## How to tune the minimum direct gap of RbLiTa2O6 (Fm-3m) through the pressure

At which pressure does the minimum direct gap of RbLiTa2O6 (Fm-3m) reach 2.18 eV? We allow a tolerance of 0.01 eV and find the answer with PBEsol calculations in ABINIT. We cannot choose any setting we like here. The only ones we can run are 0, 2.5, 5, 7.5 and 10 GPa.

The search starts at 0 GPa, where the result is 2.13 eV. A value that is too low at an extreme setting narrows the search a good deal: only the settings on one side are left. Following this, we move on to 5 GPa. The calculation gives 2.18 eV. This is within the tolerance, so we stop. In total the search needed two runs.